## The strain along [010] under uniaxial stress that gives Ge2N2O (Imm2) a chosen mean nearest-neighbour distance

We seek the strain along [010] under uniaxial stress for which the mean nearest-neighbour distance of Ge2N2O (Imm2) equals 1.8091 Å within 0.0006 Å. The calculations are done with PBE using VASP. Calculations could be carried out at -3, -1.5, 0, +1.5 and +3 % and at no other settings.

Run one is at 0 %, with a result of 1.8074 Å.

The value obtained so far is too low. Since stretching a crystal usually moves its atoms apart, the search moves to +3 %. This run gives 1.8134 Å.

Fitting a straight line to the last two runs points to about +0.9 %. We take +1.5 % as the nearest option. The result is 1.8102 Å.

The search ends without a match. The target of 1.8091 Å lies between the results for 0 % and +1.5 %. Neither result is within the tolerance. The best available setting is +1.5 %, which gives 1.8102 Å. Linear interpolation places the target near +0.9 %.